## Adjusting pressure to reach a chosen minimum direct gap for Cd5TeSeS3 (Imm2)

Aim: find the pressure at which Cd5TeSeS3 (Imm2) has a minimum direct gap of 0.583 eV, within 0.010 eV. The runs use PBE in Quantum ESPRESSO. The set-up allows 0, 2, 4, 6 and 8 GPa only, so any answer has to come from one of these.

We begin at 0 GPa, which gives 0.433 eV. As the opening run used the end-most setting and the result was too low, the search can only go one way from here. 4 GPa gave 0.580 eV. That is within the tolerance of the target, so the search stops here after two runs.